At what share of Ga replaced by Al does the mean nearest-neighbour distance of BeGa2O4 (P2_1/m) reach 1.728 Å, to within 0.002 Å? We answer this with calculations using PBE in the unnamed code. The set of available settings is limited to 0, 25, 50, 75 and 100 %.

The first run, at 25 %, gives 1.738 Å. Since the value is too high and one run cannot indicate the direction, we try 0 % next. This gives 1.749 Å. A linear estimate from the last two runs puts the target at about 48 %. The nearest setting we can use is 50 %, giving 1.728 Å. The target of 1.728 Å is met within the tolerance, and the search ends here.